Crystals of space group P-4m2 that contain sulfur: selection by Young's modulus

This section searches 9 crystals of space group P-4m2 that contain sulfur for one with a Young's modulus of 66.23 GPa to within 3.00 GPa, calculating the Young's modulus of each candidate in turn with MACE-MPA-0 in MACE.

The candidates and their mean nearest-neighbour distance, taken from earlier calculations:

```
candidate  mean nearest-neighbour distance (Å)
MgZnS2                                  2.3958
ZnBeS2                                  2.1937
Cu2SO                                   2.0562
TiNbS4                                  2.5305
MgHgS2                                  2.5068
Al2CS                                   2.0720
Cd2SeS                                  2.6246
Ga3CuP2S2                               2.3465
CuHgTeS                                 2.4793
```

Among crystals of space group P-4m2 that contain sulfur, a larger mean nearest-neighbour distance mostly goes with a lower Young's modulus, according to earlier results. The choice of the next candidate follows this trend.

1. Ga3CuP2S2 is taken first. Result: 86.23 GPa.
2. Above target, so the next choice is CuHgTeS, with a larger mean nearest-neighbour distance of 2.4793 Å. It yields 22.79 GPa.
3. The straight line through the two latest results reaches the target near a mean nearest-neighbour distance of 2.3884 Å. The nearest candidate left is MgZnS2, at 2.3958 Å, which gives 64.80 GPa.

This crystal satisfies the tolerance for the target value 66.23 GPa, which ends the search after three runs.